# Dependence of the change in volume per atom of Mg2CdCu3Sb4 (P-42m) on pressure

The aim is the pressure giving Mg2CdCu3Sb4 (P-42m) a change in volume per atom of -5.69 %, within 0.30 %, found by PBEsol calculations in VASP. Results are available solely for 2, 4, 6 and 8 GPa.

The search starts at 2 GPa, with -3.18 %. A value above the target at the outermost setting leaves settings on one side only. The next, 6 GPa, yields -8.15 %. By a straight line through the two latest runs, the target lies at about 4.0 GPa, so 4 GPa is next, giving -5.85 %. The result matches the target of -5.69 % within the tolerance, so the search ends after three runs.